**A target band gap in crystals of four elements**

Take 14 crystals of four elements. We're looking for a band gap of 2.605 eV, to within 0.200 eV. We compute one candidate at a time, with TPSS in VASP 6.6.1. Structures first, then these numbers. The structures were relaxed with LDA. The table lists the mean atomic mass for each candidate. We have those numbers already.

| candidate | mean atomic mass (u) |
|---|---|
| ZrTiPb2O6 (Pmm2) | 64.95 |
| Gd2MnRuO6 (Fm-3m) | 56.65 |
| Al2Ga2InAs5 (Imm2) | 68.28 |
| Mg2CdHg2S5 (I-4m2) | 72.25 |
| La2AlGaO6 (R-3) | 47.05 |
| ZrNbSiGe (Pmm2) | 71.21 |
| Ba2TaRuO6 (Fm-3m) | 65.27 |
| Y6GaPbB2 (P4/mmm) | 83.20 |
| Li2MoSnO6 (R-3) | 32.45 |
| ZrSiGeO6 (P2) | 31.99 |
| Sr2HfNbO6 (P4/mmm) | 54.26 |
| HfSiGeO6 (P2) | 41.69 |
| PdPtSe2S2 (P2_1/c) | 87.26 |
| Sr2ZrTiO6 (P4/mmm) | 41.03 |

We look at earlier results for crystals of four elements. Those with a higher mean atomic mass mostly show a smaller band gap. So we choose with that in mind.

We start with Gd2MnRuO6. Its band gap comes out at 0.000 eV. Too low. So next we want a lower mean atomic mass. That's Li2MoSnO6, at 32.45 u. It gives 2.562 eV. This crystal fits. The search ends here.